Among 13 crystals that contain titanium, the task is to find one with a shear modulus of 111 GPa, within 1 GPa. The shear modulus is calculated with PET-MAD-S 1.6 in UPET 0.3.1, one candidate at a time.

Previous calculations provide the volume per atom for all candidates, summarised here.

| candidate | volume per atom (Å³) |
|---|---|
| Ti2Nb2CN3 (Cmmm) | 10.4 |
| ZrTi4N5 (C2/m) | 10.1 |
| Ti2WGe6 (C222) | 15.4 |
| ZrHfTi2N2 (P2_1) | 13.9 |
| TiSi4C5 (R3m) | 10.9 |
| Zr2HfTiN4 (C2/m) | 11.4 |
| TiW2MoSi5 (Cm) | 13.9 |
| TiWMo2Ge8 (Pm) | 15.8 |
| Ti6V3WSi6 (P312) | 14.5 |
| Ti3WO8 (P2/m) | 10.6 |
| HfTi3Si8 (C222) | 14.5 |
| TiNbAlC (R3m) | 14.2 |
| TiNb4C2N3 (R-3m) | 10.8 |

For crystals that contain titanium, earlier results indicate that the shear modulus is mostly lower where the volume per atom is larger. The choice of candidates follows this trend.

We start with Zr2HfTiN4, which gives 134 GPa. This is too high, so the next candidate has a larger volume per atom: TiNbAlC, whose volume per atom is 14.2 Å³. It gives 101 GPa. The result is below the target. We therefore move to a crystal with a smaller volume per atom, namely ZrHfTi2N2 (13.9 Å³), which gives 111 GPa. This meets the target: ZrHfTi2N2 gives 111 GPa. In total, three runs were needed.